Runs with SevenNet-l3i5 in SevenNet 0.13.0 are used to locate the strain along [001] under uniaxial stress at which the density of WO3 (ReO3 type) equals 6.633 g/cm³, within 0.009 g/cm³. Settings that can be run are limited to -1.6, -0.8, 0, +0.8 and +1.6 %.

First run at 0 %: 6.682 g/cm³.

Current value: too high. Since stretching a crystal usually lowers its density, the next setting is +1.6 %. Result: 6.589 g/cm³.

Straight-line estimate: +0.84 %. Next run at the nearest available setting, +0.8 %. Result 6.635 g/cm³.

The target was 6.633 g/cm³, and this result is within tolerance. Done.